Determination of the biaxial strain in the (001) plane that sets the band gap of LiAg3O2 (Ibam)

For LiAg3O2 (Ibam), the biaxial strain in the (001) plane is varied until the band gap equals 0.76 eV within 0.01 eV. Each run uses PBE in ABINIT. For this search, runs are limited to -1, 0, +1 and +2 %.

At +2 %, the first calculation yields 0.69 eV. The first run used the outermost setting and gave a value that is too low. Only settings on one side remain, so the next run uses +1 %. It gives 0.73 eV. A straight line through the two latest results gives about +0.2 %. The nearest setting that can be used is 0 %. It gives 0.76 eV. That lies within the tolerance, so no further run is needed. Total: three runs.